Log: maximum zone-centre phonon frequency without LO shift of FeSbAs (Pmn2_1) as a function of biaxial strain in the (001) plane

Target for FeSbAs (Pmn2_1): a maximum zone-centre phonon frequency without LO shift of 314.3 cm⁻¹, within 0.3 cm⁻¹. I change the biaxial strain in the (001) plane and calculate each setting with PET-OMAD-S in UPET. The settings open to me are -1, -0.5, 0, +0.5 and +1 %, and nothing else.

The first run, at 0 %, gives 309.2 cm⁻¹.

Below target. One run is not enough to choose a direction, so next is -0.5 %, giving 314.3 cm⁻¹. Good enough: the result is within tolerance, and I made two runs in total.